**Searching crystals of space group I4mm for a given elastic constant C13**

Using PET-OMat-S in UPET 0.3.1, we go through 11 crystals of space group I4mm one at a time, looking for an elastic constant C13 of 70.9 GPa within 3.0 GPa.

The table lists the volume per atom of each candidate, as known from earlier calculations.

\begin{tabular}{lr}
\hline
candidate & volume per atom (Å³) \\
\hline
Ni4Pd3SiGe4 & 14.1 \\
AlRhRu & 13.8 \\
CeCo2GeSn & 18.3 \\
SrRhGe3 & 20.6 \\
HfTiAg & 19.1 \\
TiNb2CN2 & 10.8 \\
WMoN2 & 11.7 \\
NaRhGe3 & 19.9 \\
CoNiPd & 12.4 \\
CoCuPt & 13.0 \\
Al6CuIrMo & 17.3 \\
\hline
\end{tabular}

For crystals of space group I4mm, earlier results suggest a simple rule: a larger volume per atom mostly means a lower elastic constant C13. We follow it here. Starting with TiNb2CN2, we get 127.2 GPa. Above the target, so we choose Al6CuIrMo, whose volume per atom of 17.3 Å³ is larger, and obtain 88.8 GPa. A linear estimate from the last two results points to a volume per atom of roughly 20.3 Å³. The closest remaining candidate is SrRhGe3, at 20.6 Å³, which gives 62.3 GPa. That is too low, so next we take a crystal with a smaller volume per atom: NaRhGe3, whose volume per atom is 19.9 Å³. It gives 69.4 GPa. So this is the crystal we wanted, and the search ends here.